**Search over pressure for the target mean nearest-neighbour distance of CuAgS (P4/nmm)**

At what pressure does the mean nearest-neighbour distance of CuAgS (P4/nmm) reach 2.4266 Å, within 0.0030 Å? Calculations with PBEsol in GPAW 26.7.0 were used to find out. Calculations are available only at the following settings: 0, 4, 8 and 12 GPa.

At 0 GPa, the starting point, the result is 2.4719 Å.

The value so far is too high. Since pressure usually brings the atoms closer together, the next setting to try is 8 GPa, which gives 2.4281 Å. The search is finished: the result lies within the tolerance, reached in two runs.